At which pressure does the lattice parameter a of Sb (Pm-3m) reach 3.0198 Å, to within 0.0020 Å? Calculations with LDA+SOC in VASP are used to find out. A run may be requested at 0, 1, 2 and 3 GPa, but not at any other setting.

A first calculation at 0 GPa yields 3.0486 Å. The value so far is too high. Since pressure usually shortens the lattice parameters, the next setting to try is 1 GPa, which gives 3.0333 Å. Drawing a straight line through the last two results, we expect the target at about 1.9 GPa. The nearest setting we can use is 2 GPa. It gives 3.0194 Å. With 3.0194 Å at 2 GPa, the result is close enough to 3.0198 Å, and the search ends after three runs.